Which biaxial strain in the (001) plane gives Ba2TaSnO6 (P4/mmm) the wanted volume per atom

Here is how I found the biaxial strain in the (001) plane at which Ba2TaSnO6 (P4/mmm) has a volume per atom of 15.7 Å³, to within 0.1 Å³. All runs were done with SevenNet-0 in SevenNet. Bear in mind that the calculations can be set up at 0, +1.5, +3 and +4.5 % and at no other settings.

My starting point was 0 %, and the result there was 14.7 Å³. The value so far was too low, and since stretching a crystal usually gives it more volume, the next setting had to lie on the side that corrects this. I chose +1.5 %, which gave 15.0 Å³. On a straight line through the previous two points the target falls at about +5.0 %. Taking the nearest setting, +4.5 %, gave 15.7 Å³. Since this lies within the tolerance, the search was complete after three runs.

To keep things in one place, I have collected all of those runs below, in the order they were made.

| strain (%) | volume per atom (Å³) |
|---|---|
| 0 | 14.7 |
| 1.5 | 15.0 |
| 4.5 | 15.7 |